The strain along [100] under uniaxial stress at which Ga2InSb2P (Imm2) reaches the target mean nearest-neighbour distance

For Ga2InSb2P (Imm2), the mean nearest-neighbour distance is to be brought to 2.5652 Å, within 0.0005 Å, by varying the strain along [100] under uniaxial stress. Calculations with PBEsol in VASP 6.6.1 supply the values. Runs can be performed at 0, +0.8, +1.6 and +2.4 % and at no other settings.

Run one is made at 0 % and gives 2.5613 Å.

It is established that stretching a crystal usually moves its atoms apart. With the value so far too low, the search continues at +1.6 %. The result is 2.5689 Å.

A straight line through the last two runs reaches the target at about +0.82 %. The nearest available setting is +0.8 %, which gives 2.5654 Å.

With the target at 2.5652 Å, the result falls within the tolerance. The search therefore stops.